The search covers 12 tin-doped crystals. The goal is a change in volume per atom of 0.38 %, within 0.08 %. One by one, candidates get a SevenNet-0 calculation in SevenNet. Earlier calculations supply one number per candidate: its distance to the site's neighbours. The table gives these numbers.

```json
[
  {"candidate": "Mg", "crystal structure": "hcp", "defect": "Sn-doped, cell of 36 atoms", "mean distance to neighbours (Å)": 3.21},
  {"candidate": "Ta2Si", "crystal structure": "I4/mcm", "defect": "Sn-doped, cell of 24 atoms", "mean distance to neighbours (Å)": 3.10},
  {"candidate": "InAgAu3", "crystal structure": "P3m1", "defect": "Sn-doped, cell of 30 atoms", "mean distance to neighbours (Å)": 3.11},
  {"candidate": "Li2BiAsO6", "crystal structure": "R3", "defect": "Sn-doped, cell of 40 atoms", "mean distance to neighbours (Å)": 2.11},
  {"candidate": "AlInCO", "crystal structure": "P3m1", "defect": "Sn-doped, cell of 36 atoms", "mean distance to neighbours (Å)": 2.15},
  {"candidate": "TaNb2CN2", "crystal structure": "P3m1", "defect": "Sn-doped, cell of 24 atoms", "mean distance to neighbours (Å)": 2.39},
  {"candidate": "InAlSb2", "crystal structure": "I-42d", "defect": "Sn-doped, cell of 32 atoms", "mean distance to neighbours (Å)": 2.74},
  {"candidate": "TaMoN2", "crystal structure": "P-3m1", "defect": "Sn-doped, cell of 36 atoms", "mean distance to neighbours (Å)": 2.31},
  {"candidate": "AlInSbAs", "crystal structure": "P3m1", "defect": "Sn-doped, cell of 36 atoms", "mean distance to neighbours (Å)": 2.79},
  {"candidate": "Ga2AsP", "crystal structure": "R3m", "defect": "Sn-doped, cell of 32 atoms", "mean distance to neighbours (Å)": 2.57},
  {"candidate": "In", "crystal structure": "hcp", "defect": "Sn-doped, cell of 36 atoms", "mean distance to neighbours (Å)": 3.39},
  {"candidate": "CoSi2", "crystal structure": "fluorite", "defect": "Sn-doped, cell of 24 atoms", "mean distance to neighbours (Å)": 2.43}
]
```

A rule of thumb guides the next pick. In earlier results for tin-doped crystals, those with a larger distance to the site's neighbours mostly have a smaller change in volume per atom. The search begins with Sn-doped Ga2AsP. The calculation gives 0.91 %. To bring the value down, we need a larger distance to the site's neighbours. Sn-doped AlInSbAs has 2.79 Å and gives 0.38 %. That is close enough to 0.38 %. The search among the crystals ends here.